To find which of 9 sheets that contain titanium reaches a minimum direct gap of 0.801 eV, to within 0.030 eV, the candidates go through r2SCAN+D3(BJ) calculations in VASP one at a time. From earlier calculations, the mean nearest-neighbour distance of each candidate is already known:

```
candidate           form  mean nearest-neighbour distance (Å)
TiPBr       single layer                               2.4948
TiPtTe2Se2  single layer                               2.5684
TiSn2S6         2 layers                               2.4971
Hf4TiSe10   single layer                               2.6294
Hf4TiSnS12  single layer                               2.5044
ZrHfTiS6        2 layers                               2.4657
TiSn2Se3S3      3 layers                               2.5269
TiPt2Se4S2  single layer                               2.4365
TiSn2Se6    single layer                               2.6355
```

Earlier results for sheets that contain titanium show that those with a larger mean nearest-neighbour distance mostly have a smaller minimum direct gap. This guides the choice of the next candidate.

For TiPBr, the first candidate, the result is 1.618 eV.

The result lies above the target. We move to a crystal with a larger mean nearest-neighbour distance, TiSn2Se6 (2.6355 Å), and get 0.806 eV.

That matches the target of 0.801 eV within the tolerance, so the search ends with this crystal.